This search targets a lattice parameter b of 3.039 Å, within 0.008 Å, for Si7GeC6 (Cm). The variable is the pressure, and r2SCAN calculations in GPAW 26.7.0 supply each value. Runs are available at 0, 2, 4 and 8 GPa and at no other settings.

At 0 GPa, the first calculation yields 3.205 Å. The current result is too high, and pressure usually shortens the lattice parameters. The next run therefore uses 2 GPa and yields 3.086 Å.

The last step helps but does not reach the target. Moving on to 4 GPa yields 3.068 Å. The two most recent runs define a straight line that meets the target at about 7.2 GPa. The run at 8 GPa, the nearest available setting, gives 3.040 Å. With this result inside the tolerance, the search concludes.

The following table collects each run in turn, from first to last.

```
pressure (GPa)  b (Å)
0               3.205
2               3.086
4               3.068
8               3.040
```